We determine, through calculations with PET-OMat-S in UPET, the biaxial strain in the (0001) plane at which the strain normal to the plane of HfFe2 (P6_3/mmc) equals -0.90 % within 0.10 %. Only the settings -2, -1, +1 and +2 % were available for the calculations, and any answer must be drawn from them.

A first calculation at -1 % gives 0.54 %.

The value so far was too high. Because a crystal that is stretched in a plane usually gets thinner across it, the next run used +1 %, which gave -0.60 %.

The last step went the right way but not far enough, so the next run is at +2 %, further on. It gives -1.30 %.

Neither +1 % nor +2 % meets the target within the tolerance, even though these neighbouring settings give results on either side of -0.90 %. The smaller deviation belongs to +1 %, which gives -0.60 %, while a straight line between the two results reaches the target near +1.4 %.